The aim is to find the biaxial strain in the (001) plane at which the volume per atom of Ga2In2SbAs3 (Cm) reaches 26.34 Å³, to within 0.07 Å³. This is answered with PBEsol calculations in VASP. The available runs are restricted to -4.5, -3, -1.5 and 0 %.

The search begins at 0 %, where the value is 26.77 Å³. The value so far is too high. Since stretching a crystal usually gives it more volume, the next setting lies on the side this indicates, and −1.5 % gives 26.31 Å³. That lies within tolerance of the target of 26.34 Å³, and the search stops after two runs.